Using CHGNet 0.3.0 in the chgnet package, we compute the maximum zone-centre phonon frequency without LO shift of 12 crystals of space group P4/mmm one by one until a candidate reaches 456.3 cm⁻¹ within 30.0 cm⁻¹.

The table below lists the mean atomic mass, which we know in advance for all candidates.

| candidate | mean atomic mass (u) |
|---|---|
| Cd2TeS | 96.1 |
| TaAu | 189.0 |
| Ca2NbVO6 | 32.0 |
| LaYV2O6 | 42.6 |
| La2CrSnO6 | 54.5 |
| LaZr2CuO6 | 48.1 |
| Sr3HfTi2O9 | 45.4 |
| AlCoBi2O6 | 60.0 |
| NiPt | 126.9 |
| VPbNO2 | 60.8 |
| BaCaNb2O6 | 45.9 |
| BaSc2HfO6 | 50.2 |

The choice of candidates follows a trend seen in earlier results for crystals of space group P4/mmm. In these, a higher mean atomic mass usually comes with a lower maximum zone-centre phonon frequency without LO shift.

The search begins with LaYV2O6, which yields 570.4 cm⁻¹. This is too high, so we turn to a crystal with a higher mean atomic mass: VPbNO2, with a mean atomic mass of 60.8 u, gives 438.4 cm⁻¹. The value matches the target of 456.3 cm⁻¹ within the tolerance, so this crystal ends the search after two runs.